### A search over the share of Ta replaced by V for a given lattice parameter a of TaC (rock salt)

We wanted to find the share of Ta replaced by V at which the lattice parameter a of TaC (rock salt) came to 4.3463 Å, within 0.0200 Å, and answered this with BEEF-vdW calculations in VASP. Only 0, 25, 50, 75 and 100 % were open to calculation, so the answer had to be chosen from among these values.

The first run, at 25 %, gave 4.4196 Å.

As the first value was too high and its trend unknown, a second run was made at 50 %, which gave 4.3492 Å. The value was within the tolerance of the target, which ended the search.